# Searching crystals with the rock-salt structure for a target mean nearest-neighbour distance

This entry identifies which of 12 crystals with the rock-salt structure has a mean nearest-neighbour distance of 3.0307 Å, within 0.0400 Å. It calculates the mean nearest-neighbour distance for one candidate at a time with SCAN in GPAW. Below, the table shows the mean atomic mass of each candidate, available beforehand.

```
candidate  mean atomic mass (u)
VCl                       43.20
KCl                       37.27
NaH                       12.00
CsF                       75.95
TiC                       29.94
InTe                     121.21
KBr                       59.50
RbCl                      60.46
BaSe                     108.15
SnBi                     163.84
InN                       64.41
CsCl                      84.18
```

For crystals with the rock-salt structure, earlier results link a higher mean atomic mass to a larger mean nearest-neighbour distance in most cases. The choice of the next candidate follows this trend.

The first candidate is NaH. Its mean nearest-neighbour distance is 2.3895 Å.

The value is too low, so InN, with a higher mean atomic mass of 64.41 u, comes next and gives 2.3233 Å.

With InN, the result drifts away from the target, so the rule based on the mean atomic mass does not hold here. Since the value lies below the target, the search picks BaSe, whose mean atomic mass of 108.15 u is higher. It gives 3.3266 Å.

A straight line through the last two results reaches the target at a mean atomic mass near 95.25 u. Nearest among those left is CsCl (84.18 u), with a result of 3.4774 Å.

The result for CsCl moves away from the target, against the rule of thumb, so the mean atomic mass does not settle the matter alone. Since the value lies above the target, the search picks CsF, whose mean atomic mass of 75.95 u is lower. It gives 3.0051 Å.

With this match, the search concludes after five runs.